**Selection of a crystal from crystals with the wurtzite structure by its Young's modulus**

Among 12 crystals with the wurtzite structure, one with a Young's modulus of 33.79 GPa (within 4.00 GPa) is sought. Candidates are calculated one after the other with PBE in VASP. The following table lists the previously calculated mean nearest-neighbour distance of each candidate.

| candidate | mean nearest-neighbour distance (Å) |
|---|---|
| ZnTe | 2.675 |
| CdTe | 2.866 |
| InBi | 2.962 |
| InAs | 2.678 |
| LiCl | 2.390 |
| HfS | 2.476 |
| InSb | 2.870 |
| InN | 2.184 |
| BP | 1.963 |
| GaP | 2.381 |
| InP | 2.578 |
| MnO | 2.078 |

Since earlier results for crystals with the wurtzite structure show that a lower Young's modulus is mostly found together with a larger mean nearest-neighbour distance, the candidates were chosen accordingly.

Starting with MnO, a value of 63.45 GPa is found.

To bring the result down, InN was tried, having a larger mean nearest-neighbour distance of 2.184 Å. It gives 138.76 GPa.

For InN, the result went the wrong way despite its mean nearest-neighbour distance. Other factors besides mean nearest-neighbour distance clearly play a part, so further candidates are calculated. As the result is above the target, InP was chosen next for its larger mean nearest-neighbour distance (2.578 Å). This gives 79.38 GPa.

A linear estimate from the last two results places the target near a mean nearest-neighbour distance of 2.881 Å. The closest remaining candidate is InSb, at 2.870 Å, which gives 48.64 GPa.

This is too high, so a crystal with a larger mean nearest-neighbour distance is taken next: InBi, with a mean nearest-neighbour distance of 2.962 Å. It gives 35.49 GPa.

This crystal meets the tolerance and is the one that was looked for.